## Tuning the band gap of B2O3 (R-3c) through the biaxial strain in the (0001) plane

We want the biaxial strain in the (0001) plane at which B2O3 (R-3c) has a band gap of 5.283 eV, give or take 0.020 eV. To find it we run r2SCAN calculations with VASP 6.6.1. The crystal structures were relaxed beforehand with r2SCAN+rVV10, and these calculations start from those structures. Keep in mind, though, that runs are possible at 0, +1, +2 and +3 % and nowhere in between.

The first run is at +3 %, and it comes out at 5.058 eV. An extreme setting was tried first, and its value is too low. The search therefore moves to the remaining side, starting with +2 %, which yields 5.178 eV. The linear estimate from the last two runs is about +1.1 %. We take +1 %, as close as we can get, which gives 5.296 eV. This lands close enough to 5.283 eV, so we are done after three runs.

Below, the runs we just went through are gathered into a single table, kept in the order they were done.

<table>
<tr><th>strain (%)</th><th>band gap (eV)</th></tr>
<tr><td>3</td><td>5.058</td></tr>
<tr><td>2</td><td>5.178</td></tr>
<tr><td>1</td><td>5.296</td></tr>
</table>